Calculations with PBEsol in Quantum ESPRESSO 7.5 are used to locate the biaxial strain in the (11-20) plane at which the density of MgAl2C2 (P-3m1) reaches 3.060 g/cm³ to within 0.008 g/cm³. Runs are limited to -1.6, -0.8, 0, +0.8 and +1.6 %, and no intermediate settings are available.

The first run, at 0 %, gives 2.983 g/cm³.
So far the value is too low. It is known that stretching a crystal usually lowers its density. The search therefore moves to -1.6 %, which gives 3.060 g/cm³.
The result is within the tolerance of the target value, so no further runs are needed.